### Finding the share of Ge replaced by Sb that gives Si3Ge4C (Pm) the desired lattice parameter a

The aim here is to find the share of Ge replaced by Sb at which the lattice parameter a of Si3Ge4C (Pm) reaches 6.516 Å within 0.010 Å, using PET-MAD-S 1.6 calculations in UPET. Runs are available at 0, 6.25, 12.5 and 25 % and at no other settings, which means the setting in question can only be one of these.

At 12.5 %, the first value obtained is 6.590 Å. This is too high, and since one run alone does not show which way to go, a second run is made at 25 %, giving 6.729 Å. From a straight line through the last two runs, the target should be reached at about 5.8 %. The next run is therefore made at 6.25 %, the nearest setting available, and gives 6.537 Å. The result moved toward the target without reaching it, so the search goes on to 0 %, where the value is 6.488 Å. Although 6.516 Å falls between the results of the adjacent settings 0 % and 6.25 %, neither lies within the tolerance, so the search ends without a match. The best available setting is 6.25 %, giving 6.537 Å, and interpolating linearly between the two results gives about 3.6 %.